# Finding the biaxial strain in the (001) plane that gives Mg3MnO4 (Pm-3m) the wanted density

The question here is at which biaxial strain in the (001) plane the density of Mg3MnO4 (Pm-3m) reaches 3.95 g/cm³, within 0.01 g/cm³. Calculations with PET-OMat-S in UPET are used to answer it. Only the settings -2, -1, 0, +1 and +2 % can be used for the calculations.

The first run, at 0 %, gives 3.90 g/cm³. With the result too low, the choice of the next setting follows from the fact that stretching a crystal usually lowers its density. Running -2 % gives 3.99 g/cm³. A straight line through the last two runs reaches the target at about -1.1 %. The nearest available setting is -1 %, which gives 3.95 g/cm³. This is within the tolerance, so the search ends here after three runs.